Sequential PBEsol calculations in GPAW are used to identify, among 10 films with (11-20) faces, a crystal with a work function of 4.328 eV within 0.030 eV. From earlier calculations, the candidates have the following mean nearest-neighbour distances:

| candidate | crystal structure | film | mean nearest-neighbour distance (Å) |
|---|---|---|---|
| Al2GaCu2(11-20) | P3m1 | 8.2 Å | 2.47 |
| YAuGe(11-20) | P6_3mc | 6.6 Å | 2.75 |
| AlNi(11-20) | R-3m | 4.1 Å | 2.44 |
| In3Pd2(11-20) | P-3m1 | 9.1 Å | 2.71 |
| Si7C(11-20) | P3m1 | 5.4 Å | 2.17 |
| HfTi2(11-20) | P-6m2 | 9.3 Å | 2.74 |
| SiC2(11-20) | P-3m1 | 7.3 Å | 1.60 |
| Ga2BiAs(11-20) | R3m | 6.4 Å | 2.54 |
| Hf3Rh2Sn5(11-20) | – | 8 Å, Rh at the surface | 2.77 |
| Si3C(11-20) | R3m | 5.0 Å | 1.98 |

Candidates are ordered using a trend found earlier for films with (11-20) faces, in which a larger mean nearest-neighbour distance mostly goes with a smaller work function. Initial candidate: SiC2(11-20), with 4.900 eV. This is above the target, so the next candidate has a larger mean nearest-neighbour distance: AlNi(11-20), with a mean nearest-neighbour distance of 2.44 Å. It gives 4.410 eV. Linear estimate: mean nearest-neighbour distance of about 2.58 Å. Among the remaining candidates, Ga2BiAs(11-20) (2.54 Å) is nearest and yields 4.593 eV. The value for Ga2BiAs(11-20) does not follow the expected dependence on mean nearest-neighbour distance. The search proceeds with the remaining candidates. The next candidate, Hf3Rh2Sn5(11-20), has a larger mean nearest-neighbour distance of 2.77 Å, chosen because the last result was too high. Its result is 4.312 eV. The crystal therefore matches the target of 4.328 eV within tolerance, after four runs.